# Finding the pressure that gave VPbN2 (R-3m) a set Fermi velocity

Aim of this series: the pressure giving VPbN2 (R-3m) a Fermi velocity of 4.298 ×10⁵ m/s within 0.020 ×10⁵ m/s, found from runs with PBEsol in Quantum ESPRESSO 7.5. Only the settings 0, 4, 8 and 12 GPa were available for runs.

The series began at 0 GPa, with a result of 4.506 ×10⁵ m/s.

The first run had used a setting at one end of the range, and its result was too high. Only settings on one side were left, so 4 GPa came next. It gave 4.307 ×10⁵ m/s. That met the target within the tolerance. The search was closed after two runs.